### Selecting from films with (11-20) faces by electron affinity

Sought: a crystal among 11 films with (11-20) faces with an electron affinity of 3.660 eV, to within 0.070 eV. Calculations use LDA in GPAW 26.7.0, one candidate after another.

The table lists the band gap for each candidate, taken from earlier calculations.

\begin{tabular}{lrrr}
\hline
candidate & crystal structure & film & band gap (eV) \\
\hline
Ge3C(11-20) & P3m1 & 8.9 Å & 0.218 \\
Zn2AsBr(11-20) & R3m & 8.1 Å & 1.130 \\
RbScO2(11-20) & R-3m & 8.0 Å & 2.374 \\
Al2CO(11-20) & P-6m2 & 5.1 Å & 1.810 \\
GaAlAs2(11-20) & R3m & 10.0 Å & 0.695 \\
AlIn2Sb3(11-20) & P3m1 & 4.5 Å & 1.147 \\
NaLuS2(11-20) & R-3m & 3.8 Å & 2.941 \\
BeGeAs2(11-20) & R3m & 3.8 Å & 0.858 \\
GeSn(11-20) & R-3m & 4.3 Å, H-capped & 1.436 \\
Ga2InSbAs2(11-20) & P3m1 & 8.4 Å & 0.830 \\
Si3Ge(11-20) & P3m1 & 5.8 Å, H-capped & 2.018 \\
\hline
\end{tabular}

Earlier results for films with (11-20) faces show that those with a larger band gap mostly have a smaller electron affinity, and this guides the choice.

The first calculation, for NaLuS2(11-20), gives 2.999 eV.

Since the value is too low, RbScO2(11-20) follows, with its smaller band gap of 2.374 eV. The result is 1.345 eV.

With RbScO2(11-20), the result moves away from the target despite its band gap. The rule of thumb is only a guide, and the search continues. Since the value is too low, GaAlAs2(11-20) follows, with its smaller band gap of 0.695 eV. The result is 4.635 eV.

A linear estimate puts the target near a band gap of 1.193 eV, so AlIn2Sb3(11-20), the nearest remaining at 1.147 eV, comes next. The result is 3.940 eV.

A straight line through the last two results puts the target at a band gap of about 1.329 eV. Of those left, GeSn(11-20) comes nearest (1.436 eV), and it gives 3.630 eV.

This crystal meets the target within the tolerance, which ends the search.